### Crystals with the zinc-blende structure: locating a crystal with a prescribed band gap

We searched 12 crystals with the zinc-blende structure for a crystal whose band gap equals 0.9 eV to within 0.1 eV, calculating one candidate at a time with WC in FLEUR. Before the properties were calculated, each structure had been relaxed at the r2SCAN level.

Known values of the mean atomic mass for all candidates were as follows.

```
candidate	mean atomic mass (u)
AlP	28.98
ZnS	48.72
GaBi	139.35
MgTe	75.95
SiC	20.05
BP	20.89
InP	72.90
CdS	72.23
GaP	50.35
HgS	116.33
MgSe	51.64
BeS	20.54
```

Earlier results for crystals with the zinc-blende structure showed that those with a higher mean atomic mass mostly had a smaller band gap. This guided the choice of candidates. The first candidate was InP, for which the band gap came out as 0.5 eV. As the last result was too low, the search moved to a lower mean atomic mass and took MgSe (51.64 u), giving 2.5 eV. From the last two results, a straight line indicated a mean atomic mass of about 68.65 u. Of the crystals not yet calculated, CdS (72.23 u) was closest and gave 0.9 eV. This crystal was therefore the one sought, and the search ended.